This part of the data set records a search for the pressure that brings the lattice parameter c of FeCoNi (I4mm) to 10.6812 Å, to within 0.0100 Å, using calculations with PBE in VASP. Because runs are possible only at 0, 4, 8, 12 and 16 GPa, any setting outside this list lies beyond what the data set can address.

A first calculation at 0 GPa returns 10.8283 Å.

The result up to here was too high. Given that pressure usually shortens the lattice parameters, the appropriate next setting was 4 GPa, and it gave 10.7507 Å.

According to a linear estimate based on the last two runs, the target is reached at about 7.6 GPa. The nearest available setting is 8 GPa, where the result is 10.6777 Å.

With this the search was complete, since the result is within the tolerance.